# Screening crystals of space group Pm-3 for a chosen volume per atom

Target: a volume per atom of 13.619 Å³ (tolerance 0.200 Å³) among 13 crystals of space group Pm-3. I run PBE in VASP on one candidate after another.

The candidates with their known mean atomic mass:

| candidate | mean atomic mass (u) |
|---|---|
| V6AlAs | 50.94 |
| NiRhMo6 | 92.16 |
| Ti6ZnNi | 51.41 |
| TaW7 | 183.48 |
| Ta6AuSb | 175.55 |
| Ta6GaPb | 170.33 |
| CoIrW6 | 169.27 |
| AlCoMo6 | 82.70 |
| MgPt6PbO8 | 95.62 |
| Mn6AlSi | 48.09 |
| W7Mo | 172.85 |
| Ta6HgSn | 175.62 |
| Ti6GaPb | 70.52 |

Among crystals of space group Pm-3, a higher mean atomic mass has mostly gone with a larger volume per atom in earlier results, so I let the mean atomic mass guide my choice.

For Ta6GaPb, the first candidate, the volume per atom is 18.500 Å³.

Since the value is too high, I pick Ti6ZnNi, whose mean atomic mass is lower at 51.41 u. Result: 15.615 Å³.

Too high. I switch to a lower mean atomic mass, choosing Mn6AlSi at 48.09 u: 11.220 Å³.

That is below the target. I move to a higher mean atomic mass and take V6AlAs (50.94 u), which gives 13.588 Å³.

That is within tolerance: V6AlAs gives 13.588 Å³. Total: four runs.